Calculations with PBEsol in VASP are used to find the strain along [11-20] under uniaxial stress that brings the transverse strain of Sb (R-3m) to 0.24 % within 0.03 %. Only the following settings can be evaluated: -1, -0.5, +0.5 and +1 %.

At +0.5 %, the initial run gives -0.18 %. With the result too low, the next setting is chosen on the side indicated by physics: a crystal that is stretched in one direction usually shrinks across it. The run at -1 % returns 0.35 %. From a straight line through the previous two points, the target should be reached at roughly -0.69 %. The next run, at -0.5 %, gives 0.18 %. The target of 0.24 % lies between the results for the neighbouring settings -1 % and -0.5 %, but neither result is within the tolerance. The closest is -0.5 %, with 0.18 %. A straight line between the two results reaches the target at about -0.68 %.